Targeting a given maximum zone-centre phonon frequency without LO shift within crystals that contain cadmium

Target: a maximum zone-centre phonon frequency without LO shift of 217 cm⁻¹ within 20 cm⁻¹, among 11 crystals that contain cadmium. Each candidate was calculated individually with PBEsol+D3(BJ) using SIESTA.

Values of the mean nearest-neighbour distance from earlier calculations are collected below for all candidates.

```
candidate     structure  mean nearest-neighbour distance (Å)
Mg4CdSe3S2        I-4m2                                2.506
Cd2HgSeS2            Cm                                2.508
BaCdC2O6           R-3m                                1.559
Cd2AsBr            P3m1                                2.622
CdPbTe2            P3m1                                2.861
CdSe        zinc blende                                2.600
MgCd4Se5          I-4m2                                2.607
CdSnO3              R32                                2.123
CdAu2SnS4         I-42m                                2.460
CdHgSeS            P3m1                                2.557
Zn4CdSe3S2        I-4m2                                2.398
```

For crystals that contain cadmium, earlier results indicate that the maximum zone-centre phonon frequency without LO shift tends to be lower when the mean nearest-neighbour distance is larger. This was used to select the next candidate.

The first candidate is CdPbTe2, with a maximum zone-centre phonon frequency without LO shift of 156 cm⁻¹. Since the value falls short of the target, Cd2AsBr was taken next because of its smaller mean nearest-neighbour distance of 2.622 Å. The result is 208 cm⁻¹. This crystal is the one sought, and the search ends after two runs.